For TiSe2 (CdI2 type), find the biaxial strain in the (0001) plane that gives a Fermi velocity of 4.472 ×10⁵ m/s, to within 0.020 ×10⁵ m/s. You compute each setting with LDA+SOC in GPAW. The crystal structures were relaxed with PBE+D3(BJ) before these calculations. For this task, you pick your runs from -2.4, -1.6, -0.8 and 0 % and from nothing else.

The first run, at 0 %, gives 4.127 ×10⁵ m/s.
Since the first run sits at an end of the available range and falls short of the target, the search continues on the one side that is left. The next run uses -1.6 % and gives 4.466 ×10⁵ m/s.
With this result the search is complete.